This section looks for the biaxial strain in the (0001) plane at which the mean nearest-neighbour distance of TaWMo2C4 (P3m1) is 2.197 Å, within 0.001 Å. All runs use MACE-MPA-0 in MACE 0.3.16. Calculations can be carried out only at the following settings: -1, 0, +1 and +2 %.

The first run, at -1 %, gives 2.191 Å. So far the result is too low, and stretching a crystal usually moves its atoms apart. This points to +1 % as the next setting, which yields 2.205 Å. Using a straight line through the last two runs, the estimate is about -0.1 %. The nearest setting, 0 %, yields 2.198 Å. That result lies within the tolerance, so the search stops here after three runs.